Candidates: 8 crystals of space group Cm. Target minimum optical phonon frequency: 35 cm⁻¹, within 4 cm⁻¹. Method: PET-OMat-S in UPET, one candidate at a time.

The bulk modulus of every candidate is known from earlier calculations. It is listed below.

```
candidate  bulk modulus (GPa)
Au3SiSn3                 63.8
AlGa4As5                 60.8
Sb4Te5Se                 12.9
Mo3Si5Ge                193.6
ZrTi2V2N5               246.3
Ni3Sn2Sb2                98.0
Sc3CoBC3                164.1
Nb3AlC2N2               244.9
```

Earlier results for crystals of space group Cm show a trend. Those with a higher bulk modulus mostly have a higher minimum optical phonon frequency. This guides the choice.

First up: Nb3AlC2N2, with a calculated minimum optical phonon frequency of 128 cm⁻¹. That is too high. The next candidate has a lower bulk modulus: Ni3Sn2Sb2, at 98.0 GPa. It gives 86 cm⁻¹. The value lies above the target. A candidate with a lower bulk modulus is needed. Sb4Te5Se, at 12.9 GPa, gives 38 cm⁻¹. This crystal fits the requirement. No further candidates are needed.